Tuning the electron affinity of HfS2 (single layer) by biaxial strain in its plane

Calculations with r2SCAN in VASP 6.6.1 determine the biaxial strain in its plane at which the electron affinity of HfS2 (single layer) comes to 4.931 eV, within 0.010 eV. The available settings are limited to -1.5, 0, +1.5 and +3 %.

A first calculation at 0 % yields 5.030 eV.

Too high, but the direction is not yet known, so the next run is at +1.5 %. It gives 4.958 eV.

The direction was correct, the step too short. A run at +3 % gives 4.888 eV.

Settings +1.5 % and +3 % are next to each other and their results enclose the target of 4.931 eV. Neither is close enough. The closer of the two is +1.5 %, at 4.958 eV. On a straight line between them, the target lies near +2.1 %.